### A search over the share of Ti replaced by V for a desired lattice parameter c in TiSi2 (Fddd)

For TiSi2 (Fddd), the share of Ti replaced by V is to be found at which the lattice parameter c equals 8.5400 Å within 0.0020 Å. To this end, a series of calculations is performed in VASP 6.6.1 with PBE. Runs were possible at 0, 8.33, 12.5 and 25 % only, and the discussion below is confined to these settings.

Beginning at 0 %, the first run returns 8.5581 Å.

The value obtained at the extreme setting used first is too high. This leaves only the settings on one side to be examined, beginning with 8.33 %, for which the calculation gives 8.5401 Å.

This lies within the tolerance, and the search therefore ends after two runs.